# Which strain along [1-100] under uniaxial stress gives Sc5Al3N8 (R-3m) the minimum direct gap we want?

We want to know at which strain along [1-100] under uniaxial stress the minimum direct gap of Sc5Al3N8 (R-3m) comes to 1.30 eV, allowing 0.02 eV either way. PBEsol calculations in VASP will tell us. The available runs cover -4.5, -3, -1.5 and 0 %, and no other settings.

The calculation at 0 % comes out at 1.45 eV. Our first run sat at the end of the range of settings, and its value came out too high. Only settings on one side remain, so we try −3 % next, which gives 1.26 eV. With the target bracketed by −3 % and 0 %, the next setting is −1.5 %. It gives 1.36 eV. None of the available settings works. The results for the neighbouring settings −3 % and −1.5 % lie on either side of 1.30 eV, each outside the tolerance. The best we can offer is −3 %, at 1.26 eV. A straight line between the two results gives about −2.4 % for the target.

To keep track, every run mentioned above is listed here in the order in which it was made.

| strain (%) | minimum direct gap (eV) |
|---|---|
| 0 | 1.45 |
| −3 | 1.26 |
| −1.5 | 1.36 |